Here we look for a crystal with a band gap of 7.9 eV, within 0.3 eV, among 12 crystals of four elements. One candidate at a time is calculated with r2SCAN0 using the unnamed plane-wave code. As a preparation step, all crystal structures were relaxed with PBE. The following table shows the mean atomic mass of each candidate, known in advance.

| candidate | structure | mean atomic mass (u) |
|---|---|---|
| ZnPbTeSe | R3m | 119.8 |
| Pb4TeSeS2 | R3m | 137.4 |
| Sc2P3H3O9 | P6_3/m | 19.4 |
| LaSc2GaO6 | R3 | 39.5 |
| Ba4CaZr5O15 | Cmmm | 51.4 |
| Ga2P3H3O9 | P6_3/m | 22.3 |
| LuYTa2O8 | P2 | 62.8 |
| ScAl3In2N6 | Cm | 36.6 |
| In4SbAsP2 | R3m | 89.7 |
| FeCuC2O6 | R-3 | 23.9 |
| BaSrTi2O6 | Amm2 | 41.7 |
| Zn3CdHgSe5 | Imm2 | 90.4 |

For crystals of four elements, earlier results show a common pattern: when the mean atomic mass is higher, the band gap is mostly smaller. Let's use that to pick candidates. To start, we calculate ZnPbTeSe and obtain 2.2 eV. That falls short, so the next candidate is LaSc2GaO6, with a lower mean atomic mass of 39.5 u. Its result is 7.2 eV. From the last two results, a linear estimate points to a mean atomic mass of roughly 28.3 u. We try FeCuC2O6, whose mean atomic mass of 23.9 u is nearest, and obtain 1.5 eV. Contrary to expectation, FeCuC2O6 moved the result away from the target. The mean atomic mass alone does not decide the outcome, and the search goes on. Because the result is too low, we choose Sc2P3H3O9, whose mean atomic mass of 19.4 u is lower. Its result is 7.9 eV. This crystal matches the target, which ends the search after four runs.